Crystals that contain niobium: picking a crystal with the desired bulk modulus

There are 13 crystals that contain niobium to choose from, and the goal is a bulk modulus of 333 GPa within 8 GPa. Candidates are calculated in turn with PET-OMAD-S in UPET. Earlier calculations give the mean nearest-neighbour distance for every candidate, listed below.

| candidate | mean nearest-neighbour distance (Å) |
|---|---|
| NbWMoSi6 (Fmm2) | 2.6115 |
| HfTi2NbSi8 (Pm) | 2.5099 |
| TiNbN2 (R3m) | 1.9793 |
| ZrNbW (Imma) | 2.8543 |
| NbMo3N4 (P-3m1) | 2.1657 |
| Nb2C (P-3m1) | 2.1817 |
| NbW2CN2 (Amm2) | 2.1732 |
| TaNbW2S8 (Pm) | 2.3873 |
| TaNbRu2Sb2 (P-4m2) | 2.6507 |
| HfNbV2N4 (P-6m2) | 2.1020 |
| Nb3AlPtMo3 (R3) | 2.5539 |
| NbRhPb (half-Heusler) | 2.6904 |
| TaNb3Bi2P2 (Pmm2) | 2.6385 |

In earlier results for crystals that contain niobium, the mean nearest-neighbour distance and the bulk modulus mostly move in opposite directions. A larger mean nearest-neighbour distance therefore points to a lower bulk modulus, and that guides the choice.

The search begins with Nb3AlPtMo3, which gives 203 GPa.

Too low. The next candidate is NbMo3N4, whose mean nearest-neighbour distance is smaller at 2.1657 Å, and it gives 338 GPa.

The value is acceptably close to 333 GPa, which makes this crystal the answer.